**Selecting a crystal with a target volume per atom from crystals with the zinc-blende structure**

From 12 crystals with the zinc-blende structure, a crystal with a volume per atom of 34.055 Å³, within 0.700 Å³, was sought. Each candidate was calculated individually with SOGGA in VASP 6.6.1. The table below lists the mean atomic mass, known in advance for each candidate.

| candidate | mean atomic mass (u) |
|---|---|
| PtS | 113.57 |
| InAs | 94.87 |
| MgSe | 51.64 |
| MgTe | 75.95 |
| HgTe | 164.09 |
| BeSe | 43.99 |
| GaSb | 95.74 |
| ZnSe | 72.18 |
| ZnTe | 96.49 |
| InSb | 118.29 |
| CdSe | 95.69 |
| BP | 20.89 |

The choice was guided by earlier results for crystals with the zinc-blende structure, in which a higher mean atomic mass mostly went with a larger volume per atom. Starting with CdSe, we obtained 27.935 Å³. Since the value fell short of the target, the next candidate had a higher mean atomic mass. This was InSb (118.29 u), which gave 34.284 Å³. This crystal was therefore the one sought, and the search ended.